This memo records a search for the strain along [001] under uniaxial stress at which Si11GeN16 (P1) has a mean nearest-neighbour distance of 1.7245 Å, within 0.0005 Å, using r2SCAN in VASP. Only the settings -2, -1, 0, +1 and +2 % can be run.

The search starts at +1 %, which gives 1.7322 Å. Stretching a crystal usually moves its atoms apart. With the value too high, this points to 0 % as the next setting. Result: 1.7302 Å. Drawing a straight line through the last two points puts the target near -2.9 %. The run at -2 %, the closest available setting, gives 1.7246 Å. The target of 1.7245 Å is met within tolerance, and the search stops here.